This search goes through 15 crystals of space group P3m1 that contain nitrogen to find a band gap of 0.62 eV, within 0.08 eV. We calculate the band gap with revPBE in GPAW 26.7.0 for one crystal at a time. The following table shows the mean atomic mass, known in advance for every candidate.

```
candidate  mean atomic mass (u)
TaVN                      81.97
HfTaCN                    96.36
TiTaCN                    63.71
InBN2                     38.41
TaMoCN                    75.73
TaMoN                     96.97
Ga3AlN4                   36.52
B2PN                      16.65
ZrTaCN                    74.55
GaBPN                     31.38
YAl2GaN4                  33.58
Al2GaInN4                 36.82
B2AsN                     27.64
GaInN2                    53.14
ScAl2GaN4                 28.08
```

Among crystals of space group P3m1 that contain nitrogen, a higher mean atomic mass mostly goes with a smaller band gap, as earlier results show. The search uses this to choose its candidates.

A first calculation for ZrTaCN yields 0.00 eV.

This is too low, so the next candidate has a lower mean atomic mass: TiTaCN, with 63.71 u. It gives 0.00 eV.

Too low, so we pick a crystal with a lower mean atomic mass, namely GaInN2 at 53.14 u. It yields 0.16 eV.

The last two points, on a straight line, place the target near a mean atomic mass of 22.75 u. We choose B2AsN, whose mean atomic mass of 27.64 u comes closest, and obtain 0.00 eV.

Here the rule of thumb fails: B2AsN moves away from the target, which shows that the mean atomic mass is only part of the picture. A lower mean atomic mass should raise the value, so we try B2PN (16.65 u) and find 0.57 eV.

The search ends with B2PN, whose value of 0.57 eV meets the target. In total it needs five runs.